Searching crystals of space group P-6m2 for a set maximum atomic spin moment

The task was to find, among 12 crystals of space group P-6m2, one whose maximum atomic spin moment was 1.74 μB within 0.10 μB. Candidates were calculated one at a time with LDA in SIESTA. Before these calculations, the crystal structures were relaxed with PBE. The table below lists the density of states near the Fermi level of each candidate from earlier calculations.

| candidate | DOS within 0.2 eV of the Fermi level (states/eV per atom) |
|---|---|
| Y2Mn2N3Cl3 | 0.2 |
| BaSrV2O6 | 0.5 |
| Co2PdPtGe2 | 1.0 |
| AlCo4Si | 1.6 |
| Sc2Mn2N3Cl3 | 0.2 |
| MgCo4Ge | 1.7 |
| Y2MnCrO6 | 0.3 |
| Co5Pd | 0.9 |
| Mn2In2N3Cl3 | 0.2 |
| Al5Co3Rh2 | 0.9 |
| Co4WMo3 | 1.1 |
| Co2PdIrGe2 | 1.1 |

Among crystals of space group P-6m2, earlier results had shown that the maximum atomic spin moment was mostly smaller where the density of states near the Fermi level was higher. We used this to pick candidates.

The search began with MgCo4Ge, at 1.21 μB. The result was below the target, so AlCo4Si came next, at a lower density of states near the Fermi level of 1.6 states/eV per atom. It gave 0.49 μB. Against the rule, the result for AlCo4Si was further from the target. Factors other than the density of states near the Fermi level played a part, and the search went on. To bring the value up, we picked Co4WMo3, with a lower density of states near the Fermi level of 1.1 states/eV per atom, and obtained 0.39 μB. Co4WMo3 did not follow the rule of thumb, and its result moved away from the target. The density of states near the Fermi level was clearly not all that mattered, and we kept going. To bring the value up, we picked Co5Pd, with a lower density of states near the Fermi level of 0.9 states/eV per atom, and obtained 1.70 μB. With this result the crystal was identified, and the search was complete.